I sought the strain along [110] under uniaxial stress at which the uniaxial stress of ZrCoBi (half-Heusler) reaches 2.540 GPa within 0.300 GPa, using LDA calculations in SIESTA 5.4.2. Calculations can be carried out only at the following settings: -1.5, -0.75, +0.75 and +1.5 %.

The initial calculation at +0.75 % resulted in 1.338 GPa. The value obtained so far was too low. Since more stretching needs more tensile stress, I chose +1.5 % as the next setting, which gave 2.579 GPa. This lies within the tolerance around the target of 2.540 GPa, so I ended the search after two runs.